Our aim is to tune the biaxial strain in the (010) plane until the density of ZrSi2Ge2SnN8 (Pm) equals 4.41 g/cm³ within 0.02 g/cm³, with every step computed using PBE in the unnamed code. The settings available for the runs are limited to -3, -1.5, 0, +1.5 and +3 %.

A first calculation at 0 % returns 4.63 g/cm³.

The result up to this point is too high. It is known that stretching a crystal usually lowers its density, so the setting has to be shifted accordingly, and with +3 % the calculation gives 4.42 g/cm³.

Since this is within the tolerance, no further runs are needed, and the search ends after two runs.